### Which of the crystals that contain zirconium has the wanted longitudinal speed of sound?

The task: find, among 11 crystals that contain zirconium, a crystal whose longitudinal speed of sound is 5.220 km/s, within 0.200 km/s. Each candidate gets its own PBEsol calculation in the unnamed plane-wave code. For each candidate, the table gives the known mean atomic mass.

| candidate | structure | mean atomic mass (u) |
|---|---|---|
| ZrTaV4 | Pmma | 79.3 |
| ZrTaCu | I4mm | 111.9 |
| Zr6GeBi2 | P-62m | 115.3 |
| Ba2ZrHfO6 | P4/mmm | 64.0 |
| ZrHfAl4 | F-43m | 62.9 |
| ZrSi5N8 | R-3m | 24.6 |
| Ba3Zr2PbO9 | P-3m1 | 63.0 |
| Zr3HfCN3 | Pm-3m | 63.3 |
| ZrHfCO | P3m1 | 74.4 |
| ZrTiNb2N4 | P4mm | 47.6 |
| Zr2VC3 | P-3m1 | 44.9 |

Earlier results on crystals that contain zirconium point to a trend: where the mean atomic mass is higher, the longitudinal speed of sound is mostly lower. This trend guides the choice. For ZrTiNb2N4, our first candidate, the longitudinal speed of sound is 8.357 km/s. The value is too high. Next comes ZrTaV4, whose mean atomic mass of 79.3 u is higher, and it gives 4.874 km/s. The last two results, on a straight line, place the target at a mean atomic mass near 76.2 u. ZrHfCO lies closest with 74.4 u and gives 6.194 km/s. The three runs do not produce a match. We expect the wanted crystal to have a mean atomic mass between 74.4 u and 79.3 u, based on the results so far and the guiding rule, yet no untried candidate falls between these values. The closest result remains 4.874 km/s, for ZrTaV4.